From 11 crystals that contain lutetium, a crystal with an elastic constant C11 of 129 GPa, within 9 GPa, was sought. Each candidate was calculated individually with PET-MAD-S 1.6 in UPET 0.3.1. The formation energy of each candidate, known from earlier calculations, is listed below.

```json
[
  {"candidate": "LuAu (CsCl type)", "formation energy (eV/atom)": -0.916},
  {"candidate": "LuZnAgP2 (P3m1)", "formation energy (eV/atom)": -0.764},
  {"candidate": "LuIn2Ge (P4/mmm)", "formation energy (eV/atom)": -0.400},
  {"candidate": "LuZn3As2P (P-6m2)", "formation energy (eV/atom)": -0.496},
  {"candidate": "LuB2C2 (P4/mbm)", "formation energy (eV/atom)": -0.539},
  {"candidate": "LuYAuOs (F-43m)", "formation energy (eV/atom)": -0.567},
  {"candidate": "BaLu2Hf (P-6m2)", "formation energy (eV/atom)": 0.233},
  {"candidate": "BaLu2Ti (P-6m2)", "formation energy (eV/atom)": 0.329},
  {"candidate": "LuAlGa2S6 (R3)", "formation energy (eV/atom)": -1.165},
  {"candidate": "LuCuPF (R3m)", "formation energy (eV/atom)": -1.891},
  {"candidate": "LuAuPF (R3m)", "formation energy (eV/atom)": -1.787}
]
```

The choice was guided by earlier results for crystals that contain lutetium, in which a higher formation energy mostly went with a lower elastic constant C11. Starting with LuB2C2, we obtained 433 GPa. The next candidate, BaLu2Ti, was chosen for its higher formation energy of 0.329 eV/atom, because the previous value was too high. It gave 44 GPa. The straight line through the previous two results reached the target at a formation energy of about 0.139 eV/atom. Among those left, BaLu2Hf was nearest, at 0.233 eV/atom, and its result was 48 GPa. As the last result was too low, the search moved to a lower formation energy and took LuIn2Ge (-0.400 eV/atom), giving 120 GPa. With this result, the crystal that was looked for had been found.